Take 11 films that contain indium. We look for an ionisation energy of 4.9 eV, with a tolerance of 0.1 eV. We calculate one crystal after another with r2SCAN+rVV10 in VASP 6.6.1. One point on the geometry. The structures come from an earlier relaxation with PBE. The table below lists the band gap for each candidate. These values come from earlier calculations.

```
candidate        crystal structure    film  band gap (eV)
AlIn3P4(010)                    Cm   6.2 Å          0.940
In2Se3(110)                   Imm2   7.7 Å          1.812
InN(110)               zinc blende  14.3 Å          0.402
InAlSb2(11-20)                 R3m  11.4 Å          0.828
ZnAlInS4(11-20)                R3m   9.9 Å          1.694
Y2Sc2InN5(110)              I4/mmm   7.1 Å          0.759
InSb(11-20)               wurtzite  11.7 Å          0.934
In2O3(0001)                   R-3c   9.8 Å          1.803
InP(10-10)                wurtzite  14.6 Å          1.171
In3SbP2(100)                  Imm2   8.7 Å          1.331
In2S3(0001)                   R-3c  11.9 Å          1.234
```

For films that contain indium, a larger band gap mostly goes with a higher ionisation energy. That is what earlier results show. So it guides which candidate we pick.

1. First up is InP(10-10), which gives 5.4 eV.
2. Too high. We move to InSb(11-20), whose band gap is smaller at 0.934 eV. That gives 4.9 eV.

The target of 4.9 eV is met by InSb(11-20), with 4.9 eV.